Among crystals of space group P3m1, one with the right elastic constant C44

To find which of 13 crystals of space group P3m1 reaches an elastic constant C44 of 21.9 GPa, to within 5.0 GPa, the candidates go through SevenNet-l3i5 calculations in SevenNet 0.13.0 one at a time.

Each candidate's mean nearest-neighbour distance has been calculated before. The values are as follows.

| candidate | mean nearest-neighbour distance (Å) |
|---|---|
| Si3Ge3Sn2 | 2.49 |
| TiNbAl2Co8 | 2.42 |
| ZrNbCN | 2.27 |
| Zn5CoO6 | 2.00 |
| Mn4Hg2TeSe5 | 2.61 |
| CoIrRu | 2.63 |
| ZrNbC | 2.24 |
| Si3Ge2Sn | 2.45 |
| HfMoN | 2.15 |
| ZnPbTeSe | 2.72 |
| InBN2 | 1.71 |
| Ti2NbCN2 | 2.14 |
| Nb3VCN3 | 2.19 |

The search is guided by earlier results for crystals of space group P3m1, in which a larger mean nearest-neighbour distance usually came with a lower elastic constant C44.

We begin with ZrNbC. Its elastic constant C44 comes out as 43.0 GPa.

The result is too high. Aiming lower, we pick a candidate with a larger mean nearest-neighbour distance, namely TiNbAl2Co8 with 2.42 Å, and obtain 35.4 GPa.

Since the result is too high, the search turns to Si3Ge3Sn2, whose mean nearest-neighbour distance is larger at 2.49 Å. Its result is 22.1 GPa.

That matches the target of 21.9 GPa within the tolerance, so the search ends with this crystal.